The question here is at which biaxial strain in the (0001) plane the strain normal to the plane of Re (hcp) reaches 0.86 %, within 0.20 %, and we answer it with AM05 calculations in VASP 6.6.1. Only the settings -2.4, -1.2, +1.2 and +2.4 % are available for runs, so the search is limited to these.

A first run at -2.4 % comes out at 1.61 %. Our current value is too high. Physics points the way here: a crystal that is stretched in a plane usually gets thinner across it. Following that, we moved to +1.2 % and obtained -0.84 %. A linear estimate based on the last two runs suggests about -1.3 %, so the next run is at -1.2 %, which comes out at 0.79 %. This meets the tolerance, and the search is finished.